Finding the pressure that gives LuCrO3 (Pnma) a target band gap

Here we search for the pressure that brings the band gap of LuCrO3 (Pnma) to 1.073 eV within 0.010 eV, using PBEsol in the unnamed plane-wave code. Only 0, 3, 6 and 9 GPa can be chosen as settings for a run.

We start at 9 GPa and obtain 0.940 eV. The first run used a setting at one end of the range, and its value came out too low. That leaves only settings on one side, so the next run uses 6 GPa, which gives 0.989 eV. The linear estimate from the two latest results is about 0.9 GPa. The closest setting to that is 0 GPa, which gives 1.097 eV. Between 0 GPa and 6 GPa the result crosses the target, so we go to 3 GPa and obtain 1.041 eV. Neither 0 GPa nor 3 GPa comes within the tolerance, although the target of 1.073 eV lies between their results. The closest is 0 GPa, with 1.097 eV. A straight line between the two results reaches 1.073 eV at about 1.3 GPa.